We searched among 10 crystals that contain nitrogen for one with a minimum direct gap of 4.6 eV, within 0.2 eV, calculating the minimum direct gap with PW91 in FLEUR MaX-R8.1 for one candidate at a time. The geometries underlying these results were relaxed with PBEsol in a preceding step. Each candidate's mean atomic mass was known beforehand and is given in the table below.

| candidate | structure | mean atomic mass (u) |
|---|---|---|
| ZnGeN2 | Pna2_1 | 41.51 |
| YGaN2 | P-3m1 | 46.66 |
| ScInN2 | P3m1 | 46.95 |
| Sc2AlInN4 | P2/m | 35.97 |
| InBN2 | P3m1 | 38.41 |
| GaAlN2 | Pmn2_1 | 31.18 |
| YScAlN3 | I4mm | 33.81 |
| AlBN2 | P3m1 | 16.45 |
| Sc2InN3 | C2/m | 41.13 |
| Si3N4 | P6_3/m | 20.04 |

For crystals that contain nitrogen, a higher mean atomic mass has mostly been found alongside a smaller minimum direct gap in earlier results, which informed the order in which candidates were examined.

1. For the first candidate, Sc2AlInN4, we obtain a minimum direct gap of 1.5 eV.
2. The value falls short of the target, and we therefore selected AlBN2, whose mean atomic mass of 16.45 u is lower. Its calculation gives 5.1 eV.
3. Going by a linear estimate through the last two results, the target lies at a mean atomic mass near 19.16 u. Among the remaining crystals, Si3N4 is closest with 20.04 u, and it gives 4.5 eV.

The crystal thus meets the target of 4.6 eV within the tolerance and is the one the search was aimed at.